We seek the share of As replaced by P at which the formation energy of Ca3AsN (Pnma) equals -1.262 eV/atom to within 0.003 eV/atom. The calculations use PET-MAD-S 1.6 as implemented in UPET 0.3.1. Runs are limited to 0, 25, 50, 75 and 100 %, and no intermediate settings are available.

At 100 %, the starting point, the result is -1.250 eV/atom.

A value that is too high at the outermost setting leaves only one direction for the search. The next run therefore used 50 %, and the value obtained was -1.273 eV/atom.

A straight line through the last two runs reaches the target at about 74 %. The nearest available setting is 75 %, which gives -1.261 eV/atom.

The deviation from the target is now within the tolerance. In all, three runs were made.